The task: find which of 15 crystals that contain selenium reaches a minimum direct gap of 0.8 eV, within 0.1 eV, calculating one candidate at a time with LDA (VWN) in FLEUR. All structures had first been relaxed, using PBEsol.

The table lists the known mean atomic mass of every candidate.

| candidate | structure | mean atomic mass (u) |
|---|---|---|
| MgZn2Se3 | I-4m2 | 65.3 |
| MgCdSe2 | R-3m | 73.7 |
| MgCd2SeS2 | Imm2 | 65.4 |
| MgCd2Se3 | P3m1 | 81.0 |
| SrLi4Se2I2 | P4/mmm | 58.6 |
| CsNaSe | P4/nmm | 78.3 |
| Pb7Se3S4 | R-3m | 129.7 |
| Zn3Se2S | P3m1 | 64.4 |
| Zn6SeS5 | P3m1 | 52.6 |
| Ca2TeSe | P4/nmm | 71.7 |
| CdPbSeS | R3m | 107.7 |
| Zn2TeSe | P3m1 | 84.3 |
| Ga4SeS3 | Pm | 56.8 |
| Pb4TeSe2S | C2/m | 143.3 |
| MgSe | zinc blende | 51.6 |

In earlier results for crystals that contain selenium, mean atomic mass and minimum direct gap mostly move in opposite directions, a higher mean atomic mass coming with lower values of minimum direct gap. The next candidate is chosen accordingly.

1. The first candidate is CsNaSe, with a minimum direct gap of 1.4 eV.
2. The value is too high, so Zn2TeSe is tried next for its higher mean atomic mass of 84.3 u. It gives 0.4 eV.
3. Linear estimate from the last two results: a mean atomic mass of about 81.9 u. Next is MgCd2Se3, nearest at 81.0 u, giving 0.8 eV.

This is the crystal that was looked for, and the search ends.